### Finding the share of P replaced by As that gives Au4Pb2SbP3 (Cm) the wanted lattice parameter c

We want the share of P replaced by As at which Au4Pb2SbP3 (Cm) has a lattice parameter c of 11.8967 Å, within 0.0500 Å. The calculations for this are done with PBEsol in VASP. The available settings are 0, 33.3, 66.7 and 100 %, and runs can only be done at these values.

We start at 100 % and get 12.1067 Å. Here is what we know so far: the first run used the end of the range, and its value is too high. The remaining settings all lie on one side of it. Trying 33.3 % next, we get 11.7632 Å.

If we draw a straight line through the last two results, it hits the target at about 59 %. We run the nearest available setting, 66.7 %, and get 11.9956 Å. So the search ends without a match. The target, 11.8967 Å, lies between the results of the neighbouring settings 33.3 % and 66.7 %, and neither is close enough. Of the two, 66.7 % comes closest with 11.9956 Å. If we join the two results with a straight line, it crosses the target at about 52 %.